A target formation energy of -0.115 eV/atom, with a tolerance of 0.010 eV/atom, is set for AlGa2Sb3 (Cm). The required share of Sb replaced by As is located by calculations with PBEsol in Quantum ESPRESSO 7.5. Only the settings 0, 33.3, 66.7, 83.3 and 100 % are available for runs.

At 83.3 %, a value of -0.296 eV/atom is obtained in the first run. This is too low, and one run does not show which way to go, so a second run is made at 100 %. It gives -0.349 eV/atom. A straight-line estimate through the last two points gives about 26 %. The nearest available setting is 33.3 %, and it yields -0.177 eV/atom. The last two runs, joined by a straight line, point to about 9 %. The nearest setting that can be used is 0 %, where -0.118 eV/atom is found. The tolerance is met, and the search is concluded after four runs.